For Na4SeS (P4/mmm), the biaxial strain in the (001) plane is sought at which the minimum direct gap comes to 2.348 eV (within 0.006 eV). The runs use AM05 in ABINIT. The crystal structures were relaxed beforehand with PBEsol. Runs are possible only at the following settings: -2, -1, 0, +1 and +2 %.

A first run at 0 % yields 2.313 eV. This is too low, and one run does not show which way to go. A second run at -1 % gives 2.333 eV.

By a straight line through the last two points, the target lies at about -1.7 %. -2 % is nearest and gives 2.350 eV. That is within the tolerance. The search stops here, after three runs.